I looked for one of 9 crystals that contain platinum with an elastic constant C12 of 176 GPa within 6 GPa, calculating the candidates one by one with PBE in SIESTA. Here are the formation energies of the candidates, as known from previous calculations:

\begin{tabular}{lr}
\hline
candidate & formation energy (eV/atom) \\
\hline
MnPt3 (Cu3Au type) & -0.385 \\
AgPt3 (Cu3Au type) & 0.023 \\
YPt2 (cubic Laves) & -1.104 \\
CdPtCl6 (R-3) & -0.845 \\
HfPtGe (half-Heusler) & -0.933 \\
Cu3Pt (Cu3Au type) & -0.122 \\
Li2PtH4 (I4/mmm) & -0.472 \\
Na4PtO4 (I4/m) & -1.217 \\
PtMoSi (half-Heusler) & 0.084 \\
\hline
\end{tabular}

Among crystals that contain platinum, a higher formation energy usually goes with a higher elastic constant C12, at least in earlier results. That steered which candidates I picked.

1. The search began with Li2PtH4, giving 7 GPa.
2. With the result too low, I turned to PtMoSi, which has a higher formation energy (0.084 eV/atom), and obtained 194 GPa.
3. A linear estimate from the last two points suggests a formation energy of roughly 0.030 eV/atom. The closest remaining candidate is AgPt3 at 0.023 eV/atom, which gave 173 GPa.

So this is the crystal in question, and the search ended after three runs.